For Al2InAsP2 (P3m1) I look for the shear strain between [1-100] and [11-20] at which the band gap comes to 0.449 eV, within 0.010 eV, using LDA calculations in CP2K. Runs are possible at 0, +1.12, +2.25 and +3.38 %, and at no other settings.

My first calculation is at 0 %. It gives 0.668 eV. My first run used a setting at one end of the range, and the value came out too high. That leaves settings on one side only, so I try +2.25 % next, which gives 0.524 eV.

The linear estimate from the last two runs is about +3.4 %. The nearest setting I can use is +3.38 %, and there I obtain 0.446 eV. That is within the tolerance, so I stop here.

I collect every run from the steps above in the following table, in the order in which they were made.

```
strain (%)	band gap (eV)
0	0.668
2.25	0.524
3.38	0.446
```